## A search among films that contain oxygen for a crystal with a given ionisation energy

Which of 11 films that contain oxygen has an ionisation energy of 7.60 eV, within 0.10 eV? We answer this by calculating one candidate at a time with r2SCAN in the unnamed plane-wave code. Previous calculations provide the mean nearest-neighbour distance of all candidates, and we summarise them in the table that follows.

| candidate | crystal structure | film | mean nearest-neighbour distance (Å) |
|---|---|---|---|
| TiZnO3(0001) | R-3 | 18.4 Å | 1.894 |
| ThAgPO(100) | P4/nmm | 9.9 Å | 2.438 |
| Mg2V2O7(110) | C2/m | 15.1 Å | 1.766 |
| Y2Hf2O7(010) | C2/m | 9.4 Å | 2.003 |
| CoAs2O6(11-20) | P-31m | 9.6 Å | 1.809 |
| CaSO4(001) | Cmcm | 10.5 Å | 1.618 |
| Hf2N2O(100) | C2/m | 4.4 Å | 2.033 |
| AgIO4(001) | I4_1/a | 5.8 Å | 1.890 |
| LaTaSi2O8(100) | I-4m2 | 6.9 Å | 1.724 |
| Li2ScInO4(100) | I-4m2 | 10.6 Å | 2.106 |
| ZnO(100) | P4_2/mnm | 11.0 Å | 1.900 |

To guide the choice, we rely on a trend seen in earlier results for films that contain oxygen: where the mean nearest-neighbour distance is larger, the ionisation energy is mostly lower. We begin with ThAgPO(100). Result: 3.21 eV. We are below the target and go to a smaller mean nearest-neighbour distance: the calculation for Mg2V2O7(110), with a mean nearest-neighbour distance of 1.766 Å, yields 7.78 eV. From a linear estimate through the two most recent results, the target should lie at a mean nearest-neighbour distance of about 1.792 Å. The next candidate is CoAs2O6(11-20), with 1.809 Å, and it gives 6.74 eV. After three runs, the search comes to an end without finding the crystal. With a target of 7.60 eV, the results and the guiding rule narrow the mean nearest-neighbour distance to the range from 1.766 Å to 1.809 Å. None of the candidates not yet computed lies inside it. The result closest to the target was that of Mg2V2O7(110), at 7.78 eV.